Which of 14 crystals of space group Cmmm has a maximum zone-centre phonon frequency without LO shift of 769.1 cm⁻¹, within 20.0 cm⁻¹? Candidates are calculated one at a time, using PBEsol in VASP. Earlier calculations supply the mean nearest-neighbour distance for each candidate. The table below gives them.

```
candidate  mean nearest-neighbour distance (Å)
MgMnF4                                   2.014
HfGeO4                                   1.937
CrSnO4                                   1.934
Nb3Cu                                    2.689
Al3In                                    2.972
CaCoF4                                   2.056
Mg3CdF8                                  2.011
CaZnO2                                   2.039
Zr3NbN4                                  2.248
SrBrCl                                   2.918
In3CoNi2                                 2.572
TaCrO4                                   1.975
GeTeO4                                   1.960
Mg3ZnO4                                  2.101
```

Earlier results for crystals of space group Cmmm show a trend. Those with a larger mean nearest-neighbour distance mostly have a lower maximum zone-centre phonon frequency without LO shift. This guides the choice. The first candidate is CaCoF4. Its maximum zone-centre phonon frequency without LO shift comes out at 478.7 cm⁻¹. The result falls short of the target. So the search moves to a smaller mean nearest-neighbour distance, picking CrSnO4 (1.934 Å). The result is 757.2 cm⁻¹. This is the crystal sought. The search ends after two runs.